To establish the pressure that gives CoCuAu2 (C2/m) a volume per atom of 14.87 Å³ (tolerance 0.05 Å³), a series of CHGNet 0.3.0 calculations was performed with the chgnet package. Runs are available at 0, 3, 6 and 12 GPa and at no other settings.

The first calculation, at 0 GPa, gave 15.11 Å³.

The value obtained so far was too high. Since pressure lowers the volume per atom, the next run used 3 GPa, which gave 14.84 Å³. With this value inside the tolerance, the search was concluded.